For GeO2 (rutile), we vary the pressure and calculate the volume per atom with PBE+D3 in CP2K 2026.2 until it meets 9.42 Å³, within 0.02 Å³. For this question, the workflow performs runs at 0, 2.5, 5, 7.5 and 10 GPa and at no intermediate setting.

A first run at 0 GPa returns 9.76 Å³. The value so far is too high. Since pressure lowers the volume per atom, the search moves to 2.5 GPa, which gives 9.64 Å³.

A straight line through the two latest results meets the target near 7.1 GPa, so the next run uses 7.5 GPa and returns 9.43 Å³. The result matches the target of 9.42 Å³ within the tolerance, and the search stops after three runs.